The question here is which biaxial strain in the (0001) plane gives YTe (WC type) a mean nearest-neighbour distance of 3.130 Å, within 0.001 Å. It is answered by a series of SCAN calculations in VASP. Calculations are available only at the settings 0, +0.75, +1.5 and +2.25 %.

The search begins at 0 %, where the result is 3.114 Å. It is established that stretching a crystal usually moves its atoms apart. Since the value so far is too low, the search moved to +1.5 %, where the calculation gave 3.129 Å. This meets the target of 3.130 Å within the tolerance, and the search concludes after two runs.